Target: a transverse speed of sound of 2.57 km/s, within 0.07 km/s. Candidates: 14 crystals of space group R-3m that contain sulfur. Method: PBEsol in VASP 6.6.1, one candidate per run. The mean atomic mass is known for every candidate. It is listed below.

```
candidate	mean atomic mass (u)
LiGaS2	35.20
Mg2SeS	39.91
KBiS2	78.05
KLuS2	69.55
RbBiS2	89.64
CaMgS2	32.13
CsLuS2	93.00
RbLaS2	72.12
Ga2TeS	74.78
Ge2SeS	64.07
Zn2SeS	60.45
LiTiS2	29.73
NaYS2	44.00
CsYS2	71.48
```

For crystals of space group R-3m that contain sulfur, mean atomic mass and transverse speed of sound mostly move in opposite directions in earlier results. A higher mean atomic mass therefore suggests a lower transverse speed of sound.

First, Ga2TeS: the transverse speed of sound is 1.89 km/s. Since this is too low, a crystal with a lower mean atomic mass is taken next: Zn2SeS, with a mean atomic mass of 60.45 u, which gives 2.71 km/s. Linear estimate: a mean atomic mass of about 62.90 u. Nearest remaining candidate: Ge2SeS, at 64.07 u. Result: 3.12 km/s. For Ge2SeS, the value went the wrong way. The mean atomic mass alone does not decide the result. We continue. Since the value is too high, we try RbLaS2. Its mean atomic mass of 72.12 u is higher. The result is 2.39 km/s. A straight line gives about 70.14 u for the mean atomic mass. Among the remaining crystals, KLuS2 (69.55 u) is nearest. The result is 2.59 km/s. The result is close enough to 2.57 km/s, so this is the crystal looked for.